The task is to pick from 15 crystals of space group P6_3mc the one whose longitudinal speed of sound comes within 0.20 km/s of 7.15 km/s. Calculations with SevenNet-l3i5 in SevenNet are run for one candidate at a time.

Before any calculation, the mean atomic mass of all candidates is known. It is listed below.

```
candidate,mean atomic mass (u)
MgO,20
Ga2InP3,58
CdO,64
MoSiC2,37
CaCdGeP2,57
B4P3N,19
ZnO,41
HfSiC2,58
Mg2Ge3O8,30
TaSiC2,58
SiSnC2,43
Hg2SeS,128
VSiC2,26
Ga2InN3,49
LaAuPb,181
```

For crystals of space group P6_3mc, earlier results indicate that mean atomic mass and longitudinal speed of sound mostly run against each other. A higher mean atomic mass tends to mean a smaller value of longitudinal speed of sound, and we let this steer the search.

For CaCdGeP2, our first candidate, the result is 3.85 km/s. That falls short, so we pick a candidate with a lower mean atomic mass, namely MgO (20 u), which yields 8.09 km/s. We are above the target and therefore move to a higher mean atomic mass. For MoSiC2, at 37 u, we find 8.19 km/s. This time the rule of thumb fails: MoSiC2 lies further from the target than before, so the mean atomic mass cannot be all that counts. The search continues. Since the result is too high, we choose Ga2InN3, whose mean atomic mass of 49 u is higher. The calculation gives 6.28 km/s. A linear estimate from the last two points places the target at a mean atomic mass of roughly 44 u. We therefore take SiSnC2 (43 u), the nearest of those left, and obtain 7.17 km/s. The result meets the condition, so this is the crystal sought, found after five runs.